## Which strain along [001] under uniaxial stress brings the band gap of MgGeP2 (I-42d) to its target value

We have been determining, by calculation with r2SCAN+D3(BJ) in the unnamed plane-wave code, which strain along [001] under uniaxial stress gives MgGeP2 (I-42d) a band gap of 1.767 eV to within 0.008 eV. The calculations could only be carried out at 0, +0.8, +1.6 and +2.4 %, so the answer has to be read from these settings.

The search opened with a run at +2.4 %, which gave 1.809 eV. Since the first result was too high and had come from a setting at the edge of the range, every remaining candidate lay on a single side of it. The search moved to +0.8 %, and this run gave 1.749 eV. The last two runs, joined by a straight line, point to about +1.28 %. At +1.6 %, the nearest setting we could use, the calculation gave 1.787 eV. The settings +0.8 % and +1.6 % are neighbours, and the target of 1.767 eV lies between their results, yet both miss it by more than the tolerance allows. The closest result came from +0.8 %, at 1.749 eV, and a linear interpolation suggests the target would be reached at about +1.18 %.